For K3LiO2 (Pn-3m), the question was at which pressure its density would equal 2.823 g/cm³, within 0.030 g/cm³. It was answered with PET-OMat-S calculations run in UPET 0.3.1. No runs were possible at settings other than 0, 4, 8, 12 and 16 GPa.

The starting point was 0 GPa, where the value came out as 2.159 g/cm³. The last value was too low. The next setting, 8 GPa, was taken from the side indicated by the fact that pressure raises the density, and the run gave 2.565 g/cm³.

A linear estimate from the last two runs put the target at about 13.1 GPa, so the next run was at 12 GPa, the closest setting available. It gave 2.710 g/cm³. The straight line through the two latest points met the target at about 15.1 GPa. At 16 GPa, the nearest available setting, the result was 2.837 g/cm³. This met the target within the tolerance. In all, four runs were made.